## Adjusting biaxial strain in its plane to reach a chosen mean nearest-neighbour distance in MoTe2 (single layer)

I wanted to find the biaxial strain in its plane at which the mean nearest-neighbour distance of MoTe2 (single layer) reaches 2.7404 Å, within 0.0020 Å, using PW91 calculations in GPAW. I can only run calculations at the following settings: 0, +1.5, +3 and +6 %.

I began with a run at 0 %, which gave 2.7310 Å.

So far the result is too low. It is known that stretching a crystal usually moves its atoms apart. On that basis I continued with +1.5 %, which gave 2.7417 Å. The result lies within the tolerance of the target, so no further runs are needed.